**ThSeO (P4/nmm): minimum direct gap against thickness of a film with (100) faces**

For ThSeO (P4/nmm), the minimum direct gap should be 1.79 eV, within 0.08 eV. Which thickness of a film with (100) faces gives this? r2SCAN+rVV10 calculations in VASP are used to find out. All structures had been relaxed with r2SCAN first. That is a different method from the one used here. The available settings are 4, 6, 8 and 10 Å, and no others.

We begin at 6 Å and get 2.36 eV. The value is above the target. The direction is not yet known. A second run at 10 Å gives 1.82 eV. This meets the target 1.79 eV. No further runs are needed.